## Adjusting the biaxial strain in the (100) plane to reach a set density in Cu2As2O7 (C2)

Using PBE in the unnamed plane-wave code, we determined the biaxial strain in the (100) plane required for the density of Cu2As2O7 (C2) to equal 4.54 g/cm³ within 0.01 g/cm³. Runs are available at -2, -1, 0, +1 and +2 % and at no other settings.

An initial calculation at +2 % returned 4.30 g/cm³.

It is known that stretching a crystal usually lowers its density. With the current value too low, the search moved to 0 %, where the result was 4.42 g/cm³.

A linear estimate based on the last two runs places the target near -2.0 %. We therefore calculated at -2 %, the closest available setting, and obtained 4.54 g/cm³.

The result is within the tolerance, and no further runs were needed. In total the search took three runs.

The table below lists all runs described above in the order in which they were carried out.

```
strain (%)  density (g/cm³)
2                      4.30
0                      4.42
-2                     4.54
```